This search aimed to find the biaxial strain in the (110) plane that brings the density of CaLaSn6 (P4/mmm) to 6.880 g/cm³, within 0.020 g/cm³. All runs used PBEsol in CP2K. Only the settings -2, -1, 0, +1 and +2 % were available for the runs.

At 0 %, the first calculation gave 6.699 g/cm³.

Because stretching a crystal usually lowers its density and the last result was too low, the next setting followed directly: -2 %. Its run gave 6.867 g/cm³.

This was within the tolerance, so the search ended after two runs.